At which strain along [1-100] under uniaxial stress does the minimum direct gap of GaAlP2 (P3m1) come to 1.539 eV, within 0.001 eV? We settle this by calculations with PBEsol in ABINIT. Calculations are available only at the following settings: -1, 0, +1 and +2 %.

Starting at +2 %, the result is 1.340 eV. The opening run was placed at the edge of the range of settings. Its result fell short of the target, which leaves only the settings on one side to explore. Moving to 0 % gives 1.540 eV. Since this agrees with 1.539 eV within the tolerance, the search is complete after two runs.